Task: among 13 crystals of space group I4/mmm, locate one whose density lies within 0.4 g/cm³ of 3.6 g/cm³. Each candidate gets its own PET-MAD-S 1.6 calculation in UPET.

The mean atomic mass is already known for every candidate:

| candidate | mean atomic mass (u) |
|---|---|
| YNi2P2 | 54 |
| Ca4As2O | 47 |
| Cu3Br4F2 | 61 |
| Ta3Nb2 | 146 |
| YRh2Si2 | 70 |
| CaPb2Cl6 | 74 |
| BaO2 | 56 |
| BaS2 | 67 |
| PdPt2 | 166 |
| NbSi2 | 50 |
| Lu2Sc2As3P | 87 |
| BaSe2 | 98 |
| ZnPb2Te3 | 144 |

Earlier results for crystals of space group I4/mmm show that those with a higher mean atomic mass mostly have a higher density. This guides the choice of candidates. We start with CaPb2Cl6 and get 4.1 g/cm³. Above target, so a lower mean atomic mass is next: YRh2Si2 (70 u) gives 7.2 g/cm³. Against expectation, YRh2Si2 takes us further from the target. Clearly the mean atomic mass is not the only factor. We carry on. We need a lower value and turn to Ca4As2O, with a lower mean atomic mass of 47 u. It returns 3.4 g/cm³. The result meets the target of 3.6 g/cm³, so this crystal is the answer.